Search over pressure for a target lattice parameter a of Ni (I4/mmm)

At which pressure does the lattice parameter a of Ni (I4/mmm) reach 2.842 Å, within 0.002 Å? Calculations with LDA in VASP 6.6.1 answer this. Results can be obtained at 0, 2, 4 and 8 GPa only.

At 0 GPa, the first calculation gives 2.861 Å.

So far the value is too high. It is known that pressure usually shortens the lattice parameters. This points to 4 GPa as the next setting. The result is 2.843 Å.

The result is close enough to the target. No further runs are needed.